### Search over shear strain between [110] and [001] for a target mean nearest-neighbour distance in AlP (zinc blende)

For AlP (zinc blende), runs with PET-OMAD-S in UPET 0.3.1 search for the shear strain between [110] and [001] that brings the mean nearest-neighbour distance to 2.360 Å, within 0.001 Å. Runs are possible only at 0, +1.12, +2.25 and +3.38 %.

First run: 0 %, giving 2.369 Å.

Too high: that was the outcome of the first run, made at the end of the available range. With the search now confined to one side, +2.25 % is tried next and gives 2.359 Å.

The target of 2.360 Å is met within the tolerance, and the search is complete after two runs.